The goal is a density of 6.29 g/cm³ for YSc2In2N5 (R3m), within 0.01 g/cm³. We vary the strain along [0001] under uniaxial stress and calculate each setting with r2SCAN in VASP. The workflow accepts only 0, +0.75, +1.5 and +2.25 % as settings, so the answer has to come from this list.

Starting at 0 %, we obtain 6.32 g/cm³.

The current value is too high. Physics tells us that stretching a crystal usually lowers its density. On that basis we pick +0.75 % next and get 6.29 g/cm³. The result falls within the tolerance, and we stop after two runs.